Screening crystals of space group I-42m for a prescribed minimum direct gap

Among 9 crystals of space group I-42m, one is to be found whose minimum direct gap equals 5.91 eV within a tolerance of 0.08 eV. The candidates are calculated one after another, with HSE06 in VASP. The mean nearest-neighbour distance of each candidate is known from earlier calculations and is listed in the table below.

| candidate | mean nearest-neighbour distance (Å) |
|---|---|
| NaAlHg2S4 | 2.39 |
| Li3VO4 | 1.81 |
| NaMg2AlSe4 | 2.49 |
| AlAgHg2S4 | 2.38 |
| Cu2HgSiS4 | 2.24 |
| Al4CN2O | 1.91 |
| Mg2GaAuS4 | 2.36 |
| Li3BiO4 | 1.98 |
| CdCu2SnS4 | 2.38 |

For crystals of space group I-42m, earlier results indicate that the minimum direct gap is mostly smaller where the mean nearest-neighbour distance is larger. This trend is used in choosing the next candidate.

The first candidate chosen is Mg2GaAuS4. Its minimum direct gap is calculated as 2.65 eV. Since the result falls short of the target, the next candidate should have a smaller mean nearest-neighbour distance. Al4CN2O is chosen (1.91 Å), and 3.61 eV is obtained. The value lies below the target. A candidate with a smaller mean nearest-neighbour distance is therefore needed, and Li3VO4, with 1.81 Å, is calculated, giving 5.90 eV. Since the target of 5.91 eV is met within the tolerance, this crystal is taken as the answer.